**Finding the biaxial strain in the (001) plane that gives TiSnPb2O6 (Amm2) a chosen in-plane stress**

This section searches for the biaxial strain in the (001) plane that gives TiSnPb2O6 (Amm2) an in-plane stress of −1.14 GPa, within 0.20 GPa, using PET-OMAD-S in UPET. The available settings are -1, -0.5, +0.5 and +1 %. Calculations at any other setting cannot be requested.

We start at −1 % and obtain −1.81 GPa. The current value is too low. Since more stretching needs more tensile stress, the next setting has to lie on the side that corrects this, which is +0.5 %. It gives 1.02 GPa. The linear estimate from the last two runs is about −0.64 %, so the next run is at −0.5 %, the nearest available setting. It gives −1.04 GPa. Since this is close enough to −1.14 GPa, within the tolerance, no further runs are needed. The search took three runs in total.